The pressure at which the lattice parameter b of Ga (Cmce) reaches 7.446 Å, within 0.020 Å, is sought here by calculations with r2SCAN in the unnamed plane-wave code. The settings considered here are restricted to 0, 5, 10 and 20 GPa.

At 0 GPa, a value of 7.593 Å is obtained.

It is known that pressure usually shortens the lattice parameters. With the current value too high, the calculation was therefore repeated at 5 GPa, which yielded 7.448 Å.

With this value, the target of 7.446 Å is met within the tolerance, so the search was ended after two runs.